Tuning the volume per atom of RbCd4As3 (R-3m) by biaxial strain in the (0001) plane

Calculations with PET-OMat-S in UPET 0.3.1 are used to find the biaxial strain in the (0001) plane at which the volume per atom of RbCd4As3 (R-3m) comes to 28.8 Å³, to within 0.1 Å³. Calculations are available only at -1, 0, +1 and +2 %.

The first run, at 0 %, gives 28.5 Å³.

So far the result is too low. It is known that stretching a crystal usually gives it more volume. The search therefore moves to +1 %, and the result there is 28.8 Å³. This lies within the tolerance, and no further runs are required.